### Screening crystals of space group P-6m2 by elastic constant C33

We look for a crystal with an elastic constant C33 of 239.8 GPa, give or take 9.0 GPa, among 10 crystals of space group P-6m2. Each candidate is calculated in turn with MACE-MPA-0+D3(BJ) in MACE. Earlier calculations provide the formation energy of every candidate, as summarized in the following table.

| candidate | formation energy (eV/atom) |
|---|---|
| K2Hg2SbP | -0.2722 |
| GaInTeSe | -0.3839 |
| Hf2SO | -1.8798 |
| WMoTe2S2 | -0.5310 |
| Sc2CdSnO6 | -2.3958 |
| ScAlIn2O6 | -2.6005 |
| Y4As2Se3 | -1.3918 |
| Lu2ScGaO6 | -3.4198 |
| AlGaIn2S6 | -0.7560 |
| GaInSeS | -0.5649 |

In crystals of space group P-6m2, as earlier results show, the elastic constant C33 mostly decreases as the formation energy becomes higher. This served as our guide in the search.

1. First we calculate GaInSeS and obtain 32.2 GPa.
2. The result is below the target. We therefore pick ScAlIn2O6, whose formation energy is lower at -2.6005 eV/atom, and obtain 265.9 GPa.
3. A straight-line estimate through the latest two results gives a formation energy of about -2.3732 eV/atom. Of the candidates not yet calculated, Sc2CdSnO6 lies nearest, at -2.3958 eV/atom, and yields 147.3 GPa.

After three runs, the search ends without a match. The results so far and the rule that guided the search both point to a wanted crystal with a formation energy between -2.6005 eV/atom and -2.3958 eV/atom, but none of the candidates not yet tried falls in that range. The closest result was that of ScAlIn2O6, at 265.9 GPa.